Dependence of the electron affinity of MoSe2 (P6_3/mmc) on number of layers, with a search for a set value

Calculations with HSE06@PBE in GPAW serve to establish the number of layers at which MoSe2 (P6_3/mmc) attains an electron affinity of 3.615 eV, within 0.020 eV. Geometries were taken from a prior relaxation with PBE+D3(BJ). The available runs are restricted to the settings 1, 2, 3 and 4 layers.

The initial run is made at 4 layers and gives 3.764 eV. Because the initial run was made at the extreme setting and its value was too high, the search could continue in one direction only. At 2 layers the value is 3.614 eV. This lies within the tolerance, and the search is complete after two runs.